The question is which of 11 crystals that contain titanium has a formation energy of −2.72 eV/atom, within 0.08 eV/atom. The formation energy is calculated for one candidate at a time, with PBEsol in VASP.

The mean nearest-neighbour distance of every candidate is known from earlier calculations. It is shown below.

| candidate | mean nearest-neighbour distance (Å) |
|---|---|
| Ti2MoN3 (P-3m1) | 2.1042 |
| Ba2SrCaTi4O12 (I4mm) | 2.0656 |
| Ba2TiSnO6 (Amm2) | 2.1250 |
| TiPt7Si5Ge3 (Pm) | 2.4567 |
| Ti2VW2N5 (I4mm) | 2.0747 |
| Ti3Ta3Si2C4 (P3m1) | 2.2294 |
| TiNbO4 (I4_1/a) | 1.9085 |
| SrHfTiSnO6 (F-43m) | 2.1324 |
| TiNbO4 (I-4m2) | 1.9877 |
| ZrTi2GeO8 (Cmm2) | 1.9361 |
| Ca2TiSnO6 (P4mm) | 2.0330 |

Earlier results for crystals that contain titanium help here. In them, mean nearest-neighbour distance and formation energy mostly increase together. The choice of candidate follows from this. The first crystal tried is TiNbO4 (I4_1/a). The result is −2.82 eV/atom. Since the result is too low, the next candidate has a larger mean nearest-neighbour distance. It is ZrTi2GeO8, whose mean nearest-neighbour distance is 1.9361 Å. The calculation gives −2.85 eV/atom. The value for ZrTi2GeO8 went away from the target. This contradicts the rule of thumb. The mean nearest-neighbour distance is only part of the picture. The search goes on from here. Since the result is too low, the next candidate has a larger mean nearest-neighbour distance. It is TiNbO4 (I-4m2), whose mean nearest-neighbour distance is 1.9877 Å. The calculation gives −2.88 eV/atom. TiNbO4 (I-4m2) did not bring the value closer to the target. The rule of thumb fails in this case. So the mean nearest-neighbour distance does not settle everything. We go on with the search. Since the result is too low, the next candidate has a larger mean nearest-neighbour distance. It is Ca2TiSnO6, whose mean nearest-neighbour distance is 2.0330 Å. The calculation gives −2.72 eV/atom. This is within the tolerance of the target. This crystal is the one we were looking for.